For CaSe (rock salt) I looked for the pressure that gives a volume per atom of 24.38 Å³, accepting a deviation of up to 0.08 Å³. The calculations were done with PBEsol in Quantum ESPRESSO. The settings open to me are 0, 1, 2 and 4 GPa. Nothing in between can be run.

Starting point: 4 GPa, with a result of 23.62 Å³.
Status: the value is too low. From physics, pressure lowers the volume per atom. I therefore ran 1 GPa next, which returned 24.79 Å³.
A linear estimate from the last two points puts the target near 2.1 GPa. I ran the closest setting, 2 GPa, and got 24.37 Å³.
That meets the target within tolerance. I ended the search after three runs.

Below is a summary of each run mentioned so far, kept in the order they were made.

```
pressure (GPa)	volume per atom (Å³)
4	23.62
1	24.79
2	24.37
```